At which pressure does the change in volume per atom of Ta3NbRu4 (I4/mmm) come to -3.721 %, within 0.300 %? Runs with SevenNet-l3i5 in SevenNet were made to find out. Runs were possible only at the following settings: 4, 8, 12 and 16 GPa.

A first run at 8 GPa gave -3.036 %. The value was too high. With only one run, the direction was unknown, so a second run followed at 4 GPa, giving -1.577 %. Since the last step went the wrong way, 12 GPa, on the opposite side, was tried next. It gave -4.391 %. Between the neighbouring settings 8 GPa and 12 GPa the result passed through -3.721 %, but no available setting came within the tolerance. The closest result, -4.391 %, came from 12 GPa. A linear estimate put the crossing at about 10.0 GPa.